# Share of P replaced by Sb required for a given volume per atom of GaB3P4 (P-43m)

Calculations with PBEsol in VASP determine which share of P replaced by Sb brings the volume per atom of GaB3P4 (P-43m) to 20.34 Å³, within 0.30 Å³. Runs are possible only at the following settings: 0, 25, 50, 75 and 100 %.

Starting point: 75 %, with a result of 18.38 Å³. Below target. To find the direction, the next run is made at 25 %, which gives 15.02 Å³.

The value moved away from the target, so the setting is changed the other way, to 100 %. Result: 20.34 Å³. The result matches 20.34 Å³ within the tolerance. The search ends here.